## Search over share of Ga replaced by Al for a target density of Ga2CO (R3m)

At which share of Ga replaced by Al does the density of Ga2CO (R3m) reach 2.94 g/cm³, within 0.10 g/cm³? This is determined by calculations with PBE+D3(BJ) in CP2K. Only the settings 0, 25, 50, 75 and 100 % are available for calculation.

Starting at 50 %, a value of 4.30 g/cm³ is found. Result too high. A second setting, 25 %, is tested to fix the direction. It gives 4.89 g/cm³. Since the last step was in the wrong direction, the next run is at 75 %: 3.66 g/cm³. Right direction, too short a step. A run further on, at 100 %, gives 3.00 g/cm³. This is within the tolerance, and the search ends.